# Share of Ti replaced by Sn as a means to set the electronic permittivity of TiO2 (rutile)

Using VASP with PBEsol, we search for the share of Ti replaced by Sn that brings the electronic permittivity of TiO2 (rutile) to 5.7 within 0.2. Calculations are available only at 0, 25, 50 and 75 %.

Starting at 25 % gives 6.8. Since the result is too high and a single run fixes no direction, 0 % is tried next and gives 8.0.

Linear estimation puts the target at about 48 %. The nearest setting available is 50 %, giving 6.0. The direction is right, the step too small. At 75 %, further on, the result is 5.2. The search ends without a match. The target of 5.7 falls between the results for 50 % and 75 %, adjacent settings, yet neither is within tolerance. The nearest is 50 % (6.0). Interpolating linearly, the target would be reached at about 59 %.